Tuning the volume per atom of Si2Ge (P-3m1) by biaxial strain in the (0001) plane

The aim is to find the biaxial strain in the (0001) plane at which the volume per atom of Si2Ge (P-3m1) reaches 20.60 Å³, within 0.06 Å³. This is determined by calculations with r2SCAN in the unnamed code. Results may be obtained at -3.6, -2.4, -1.2 and 0 %, but not at intermediate or other settings.

A first calculation at 0 % gives a value of 20.97 Å³.

At this stage the result was too high. It is known that stretching a crystal usually gives it more volume. Accordingly, the search moved to -2.4 %, where the calculated value was 20.17 Å³.

A linear estimate from the last two runs places the target near -1.1 %. The closest available setting is -1.2 %, which gives 20.56 Å³.

As this is within the tolerance of the target value, no further runs were made. The search required three runs.

The runs described above are listed in the following table in the order in which they were carried out.

| strain (%) | volume per atom (Å³) |
|---|---|
| 0 | 20.97 |
| -2.4 | 20.17 |
| -1.2 | 20.56 |